# The strain along [0001] under uniaxial stress that gives CoNiSi4 (R-3m) a chosen volume per atom

The task is to find a strain along [0001] under uniaxial stress for CoNiSi4 (R-3m). At that strain along [0001] under uniaxial stress, the volume per atom should be 12.527 Å³, within 0.008 Å³. Calculations with PET-MAD-S 1.6 in UPET answer this. The settings at which a calculation may be performed are restricted to -2.4, -1.6, -0.8 and 0 %.

The search begins at 0 %. There the value is 12.646 Å³. So far the result was too high. It is known that stretching a crystal usually gives it more volume. That pointed to -0.8 % as the next setting. The run gave 12.588 Å³.

The last two runs give a straight line. That line hits the target at roughly -1.64 %. So the next run is at -1.6 %. It yields 12.532 Å³. The value is close enough to the target. No further runs are needed.

Here are all the runs described above. They are listed in the order they were made.

\begin{tabular}{lr}
\hline
strain (\%) & volume per atom (Å³) \\
\hline
0 & 12.646 \\
-0.8 & 12.588 \\
-1.6 & 12.532 \\
\hline
\end{tabular}